The aim is to find the strain along [010] under uniaxial stress at which TeH3CCl3 (P2_1/c) has a volume per atom of 18.53 Å³, to within 0.01 Å³. Calculations were carried out with r2SCAN+D3(BJ) in VASP 6.6.1. Only the following settings can be computed: -2, -1, 0, +1 and +2 %.

The first run, at 0 %, gives 18.45 Å³.

So far the value is too low. It is known that stretching a crystal usually gives it more volume. The search therefore continues with +2 %, and the result is 18.57 Å³.

According to a straight line through the last two values, the target should be met at roughly +1.3 %. The run at +1 %, the nearest setting available, gives 18.51 Å³.

Between the adjacent settings +1 % and +2 %, the results bracket the target of 18.53 Å³, yet both lie outside the tolerance. The best available choice is therefore +1 %, which gives 18.51 Å³. By linear interpolation, the target corresponds to about +1.3 %.